At which strain along [111] under uniaxial stress does the volume per atom of In2O3 (Ia-3) reach 13.584 Å³, within 0.005 Å³? Calculations with SevenNet-0 in SevenNet 0.13.0 are used to find out. Only the settings -2.25, -1.5, -0.75 and 0 % can be computed.

The search begins at 0 %, which gives 13.652 Å³. The value so far is too high. Since stretching a crystal usually gives it more volume, the next setting is −0.75 %. It gives 13.619 Å³. By a linear estimate from the two most recent runs, the target lies at about −1.55 %. At −1.5 %, the nearest available setting, the result is 13.586 Å³. With the target at 13.584 Å³, the result falls within the tolerance. The search therefore stops.